### Target mean nearest-neighbour distance of HfSiC2 (R3m): determination of the strain along [0001] under uniaxial stress

At which strain along [0001] under uniaxial stress does the mean nearest-neighbour distance of HfSiC2 (R3m) reach 1.9643 Å, within 0.0010 Å? Calculations with optB88-vdW in CP2K 2026.2 answer this. The choice of setting is restricted to -2, -1, 0, +1 and +2 %.

The first run, at +1 %, gives 1.9768 Å. The current value is too high. It is known that stretching a crystal usually moves its atoms apart, so the search moves to 0 % and obtains 1.9701 Å. A linear estimate from the last two runs puts the target near -0.9 %. The closest setting available is -1 %, which gives 1.9639 Å. The result is within the tolerance, so the search stops here, after three runs.